How the biaxial strain in the (0001) plane must be set to reach the wanted mean nearest-neighbour distance in ZrMoN2 (P-6m2)

Find the biaxial strain in the (0001) plane that brings the mean nearest-neighbour distance of ZrMoN2 (P-6m2) to 2.1983 Å within 0.0010 Å. Calculations use PBE in CP2K 2026.2. The available settings are -1.5, -0.75, 0, +0.75 and +1.5 %. Runs cannot be performed anywhere else.

The first run, at 0 %, gives 2.2130 Å. At present the value is too high. It is known that stretching a crystal usually moves its atoms apart, so the search moves to -1.5 %. This gives 2.1986 Å. This is within the tolerance of the target, so the search ends here.